## Searching over biaxial strain in the (010) plane for a target volume per atom in FeAs (Pnma)

The aim here is to find the biaxial strain in the (010) plane that gives FeAs (Pnma) a volume per atom of 13.358 Å³, within 0.030 Å³. I ran the calculations with PBE in VASP 6.6.1. The settings are limited to -2.4, -1.2, 0, +1.2 and +2.4 %, so any run has to use one of them.

My first run was at 0 %. It gave 13.530 Å³. The value so far is too high. Since stretching a crystal usually gives it more volume, I moved to -1.2 %, which gave 13.361 Å³. Since this lies within the tolerance, no further runs were needed. The search took two runs in total.